## Mean nearest-neighbour distance across crystals of space group P4/mcc: looking for a match

I want to find which of 9 crystals of space group P4/mcc has a mean nearest-neighbour distance of 2.2651 Å, within 0.0200 Å. I calculate the mean nearest-neighbour distance for one candidate at a time with PET-OMat-S in UPET 0.3.1.

The table below gives the mean atomic mass of each candidate, which I already had.

| candidate | mean atomic mass (u) |
|---|---|
| TaSe4 | 99.37 |
| Ta4CoP | 135.62 |
| Hf4NiP | 133.94 |
| Hf4CoP | 133.98 |
| Nb4CoP | 76.92 |
| Mn4BC | 40.43 |
| CoW4P | 137.54 |
| TaS4 | 61.84 |
| TaTe4 | 138.27 |

Earlier results for crystals of space group P4/mcc show that those with a higher mean atomic mass mostly have a larger mean nearest-neighbour distance. I use this to choose the next candidate.

First run: Hf4NiP, with a mean nearest-neighbour distance of 2.6867 Å. To bring the value down I chose TaS4, whose mean atomic mass of 61.84 u is lower. Its result is 2.2622 Å. Good enough: this crystal meets the target, and it took two runs.